Target for Co4NiRh (P3m1): a volume per atom of 11.581 Å³, within 0.009 Å³. I vary the strain along [1-100] under uniaxial stress and calculate each setting with PET-OMat-S in UPET 0.3.1. I can only run the calculations at 0, +0.75, +1.5 and +2.25 %.

I start at 0 %, which gives 11.557 Å³. The last result is too low, and stretching a crystal usually gives it more volume. I therefore chose +0.75 % as the next setting. Result: 11.601 Å³. Neither 0 % nor +0.75 % gets within the tolerance of the target, although 11.581 Å³ lies between their results and no setting lies between them. I record +0.75 % as closest, at 11.601 Å³. By linear interpolation, 11.581 Å³ would be reached at about +0.41 %.